### Search over pressure for a target lattice parameter a of SrTi2SnO6 (P4/mmm)

The aim is a lattice parameter a of 3.8864 Å for SrTi2SnO6 (P4/mmm), within 0.0030 Å, and the pressure needed for it is determined by calculation (PBEsol, GPAW). The runs are limited to 0, 2, 4 and 8 GPa, and no other settings can be calculated.

A first run was made at 0 GPa, giving 3.9008 Å. The value obtained so far is too high. Since pressure usually shortens the lattice parameters, the next run is made with 2 GPa, which gives 3.8875 Å. The tolerance is met, so the search is ended here.